At what pressure does the mean nearest-neighbour distance of Ga5InAs3P3 (P3m1) come to 2.37 Å, within 0.01 Å? This is answered by calculations with r2SCAN, carried out in GPAW. Calculations exist at 0, 1.5, 3 and 4.5 GPa. Settings in between were not run.

The first setting tried is 3 GPa, and the result is 2.39 Å. So far the value is too high. It is known that pressure usually brings the atoms closer together. This points to 4.5 GPa as the next setting, and the run there gives 2.37 Å. This meets the target of 2.37 Å within the tolerance. The search took two runs in total.